Finding the pressure that gives Sr2TiMnO6 (P4/mmm) a chosen lattice parameter a

We want to find the pressure at which Sr2TiMnO6 (P4/mmm) has a lattice parameter a of 3.82 Å, give or take 0.01 Å. To get there we run PBE calculations in SIESTA. The settings we can run are 0, 4, 8 and 12 GPa, and those are the only ones available to us.

First we try 0 GPa. The result is 3.91 Å.

The result is too high. It helps to recall that pressure usually shortens the lattice parameters. Following that, we try 8 GPa, which gives 3.85 Å.

From the last two runs, a linear estimate says about 12.0 GPa. We go to 12 GPa, as close as we can get, and the result is 3.82 Å.

That is within the tolerance, and the search stops after three runs.